**Target lattice parameter c of MoP (WC type): determination of the share of P replaced by C**

At which share of P replaced by C does the lattice parameter c of MoP (WC type) reach 3.069 Å, within 0.020 Å? Calculations with r2SCAN in VASP answer this. Settings other than 0, 33.3, 66.7 and 100 % are not available.

At 100 %, the first result is 2.821 Å. Since the first run, at an extreme setting, came out too low, only the settings on one side remain. Setting 66.7 % follows and gives 2.942 Å. A straight line through the last two runs reaches the target at about 32 %. The nearest available setting, 33.3 %, gives 3.059 Å. The target of 3.069 Å is met at 33.3 % with 3.059 Å, after three runs.